The aim here is to find the pressure at which B (R-3m) has a minimum direct gap of 1.70 eV, within 0.01 eV. The minimum direct gap was calculated with optB88-vdW in CP2K 2026.2. The geometries entering these calculations come from a prior relaxation with PBEsol. The setting can take only the values 0, 2.5, 5, 7.5 and 10 GPa, and no other values were available for the calculations.

The first run, at 0 GPa, gives 1.85 eV. Because the first run was made at an extreme setting and its value came out too high, the search can move in one direction only. With 5 GPa, the result is 1.75 eV. Fitting a straight line to the last two points gives an estimate of about 7.5 GPa. The next run is at the nearest available setting, 7.5 GPa, and gives 1.70 eV. The result falls within the tolerance, which completes the search after three runs.